The band gap across crystals of three elements and the search for a desired value

There are 9 crystals of three elements to choose from, and the aim is a band gap of 2.003 eV, within 0.100 eV. Each candidate's band gap is computed separately at the HSE06@PBE level in GPAW 26.7.0. All structures had been relaxed beforehand at the PBEsol level. The table below gives the mean atomic mass of each candidate, which is known in advance.

| candidate | structure | mean atomic mass (u) |
|---|---|---|
| Ca2TeO5 | C2/c | 36 |
| HgPbO2 | R-3m | 110 |
| Rb2HgF4 | I4/mmm | 64 |
| HfSiO4 | C2/m | 45 |
| Mg5ZnO6 | C2/m | 24 |
| Pb7Bi4Se13 | C2/m | 138 |
| K3TeF | Pm-3m | 53 |
| Cs2PtF6 | Fm-3m | 64 |
| CsSrH3 | cubic perovskite | 45 |

The choice is guided by earlier results for crystals of three elements, in which the band gap is mostly smaller where the mean atomic mass is higher.

The calculation for Ca2TeO5, the first candidate, yields 4.273 eV. Being too high, the result points towards a higher mean atomic mass. The choice falls on Rb2HgF4 (64 u), which gives 3.721 eV. To lower the result, a candidate with a higher mean atomic mass is needed, and HgPbO2 (110 u) is calculated next, giving 1.963 eV. The target of 2.003 eV is matched to within the tolerance, and the search among the crystals stops here.